**Target band gap of Sc4AlIn3N8 (Cm): scan over share of In replaced by Ga**

We searched for the share of In replaced by Ga that brought the band gap of Sc4AlIn3N8 (Cm) to 1.285 eV, within 0.010 eV, using r2SCAN+rVV10 calculations in VASP 6.6.1. All structures used here had first been relaxed with PBEsol. Runs were limited to 0, 33.3, 66.7 and 100 %, and the answer was sought among these settings only.

At 33.3 %, the first calculation gave 1.414 eV. The value was above the target. Since a single run gave no direction, we tried 100 % next, which gave 1.176 eV.

From the last two runs, a linear estimate placed the target near 69 %. We used the closest available setting, 66.7 %, and obtained 1.282 eV. This was within the tolerance, and the search ended there.